Finding the pressure that gives NbAu2 (P6/mmm) its target mean nearest-neighbour distance

The question for NbAu2 (P6/mmm) is at which pressure its mean nearest-neighbour distance reaches 2.6617 Å, within 0.0030 Å. We answer it with LDA calculations in SIESTA. The settings available for runs are 0, 4, 8 and 12 GPa, and only those.

First up is 4 GPa, giving 2.6566 Å.

So far the result is too low. We know that pressure usually brings the atoms closer together, so that points to 0 GPa as the next setting. It gives 2.6712 Å.

Between 0 GPa and 4 GPa the result crosses 2.6617 Å, but there is no setting in between, and neither end is close enough. We report 4 GPa, which gives 2.6566 Å. A linear estimate places the target near 2.6 GPa.